### The pressure at which Mg2Si (antifluorite) reaches a target lattice parameter a

This section describes how I searched for the pressure at which the lattice parameter a of Mg2Si (antifluorite) equals 6.1610 Å within 0.0090 Å, with calculations at the r2SCAN+D3(BJ) level in GPAW. Only 0, 1.5, 3, 4.5 and 6 GPa can be used as settings.

A first run at 1.5 GPa results in 6.2522 Å. I found the value to be too high. As pressure usually shortens the lattice parameters, the next setting to try was 3 GPa, and it gave 6.2070 Å. Drawing a straight line through the two most recent results puts the target at roughly 4.5 GPa. The nearest setting I can use is 4.5 GPa. It gives 6.1656 Å. This falls within the tolerance, which ends the search after three runs.